**Pressure needed to reach a target volume per atom in ZnTe (P6_422)**

The task is to find the pressure at which ZnTe (P6_422) has a volume per atom of 25.160 Å³, to within 0.100 Å³. The calculations use HSE06 in VASP 6.6.1. Keep in mind that runs exist only for 0, 2, 4, 6 and 8 GPa, so the answer must be one of these settings.

A first calculation at 0 GPa yields 26.104 Å³. The value so far is too high. Since pressure lowers the volume per atom, the next setting to try is 4 GPa, which gives 24.445 Å³. A straight line through the last two runs reaches the target at about 2.3 GPa. The nearest available setting is 2 GPa, which gives 25.203 Å³. This is within the tolerance, so the search ends here.